# Searching among crystals of three elements for a given density

Our task is to find, among 11 crystals of three elements, a crystal whose density is 3.81 g/cm³, within 0.30 g/cm³. Each candidate is calculated in turn with PBE, using SIESTA. The following table gives the mean atomic mass of all candidates, known before the search begins.

| candidate | mean atomic mass (u) |
|---|---|
| AlIn3O6 (R3) | 46.74 |
| Al3GaO6 (Cm) | 24.67 |
| BaSnO2 (P2_1/c) | 72.01 |
| Zn3TeC (P3m1) | 67.15 |
| Ta3Nb3Pb2 (R32) | 154.50 |
| ZnCuO2 (R3m) | 40.23 |
| Si2GeC (P-4m2) | 35.20 |
| Hf2GeSn (R3m) | 137.08 |
| Mg3HgTe4 (R3m) | 97.99 |
| CaMg9Co2 (P6/mmm) | 31.39 |
| Al3Co2Rh (P-3m1) | 50.29 |

To choose the next candidate, we use a trend seen in earlier results for crystals of three elements: where the mean atomic mass is higher, the density is mostly higher as well.

Our first candidate, CaMg9Co2, has a density of 2.32 g/cm³. The result is below the target. We therefore try Al3Co2Rh, with a higher mean atomic mass of 50.29 u, and obtain 6.74 g/cm³. The last two results, joined by a straight line, reach the target at a mean atomic mass of roughly 37.76 u. ZnCuO2, with 40.23 u, is the nearest candidate left, and its result is 5.55 g/cm³. Since we are above the target, we choose a crystal with a lower mean atomic mass. Si2GeC, at 35.20 u, gives 3.77 g/cm³. This is the crystal we were looking for, and the search ends here after four runs.